The question was at which strain along [111] under uniaxial stress the minimum direct gap of BaTe (rock salt) would be 2.892 eV, with a tolerance of 0.008 eV. It was answered by runs with G0W0@PBE in VASP. Structural relaxation had been carried out earlier with a different method, PBEsol. At no setting other than -4.5, -3, -1.5 and 0 % was a run possible.

The first run, at 0 %, gave 2.941 eV. At the outermost setting, the first run had returned a value above the target. The search continued on the one remaining side with -3 %, which gave 2.843 eV. A linear estimate from the last two runs gave about -1.5 %, and the calculation was therefore made at -1.5 %, the nearest setting, yielding 2.894 eV. This was within the tolerance, and the search ended.

The table below gives every run described above, in the order of execution.

| strain (%) | minimum direct gap (eV) |
|---|---|
| 0 | 2.941 |
| -3 | 2.843 |
| -1.5 | 2.894 |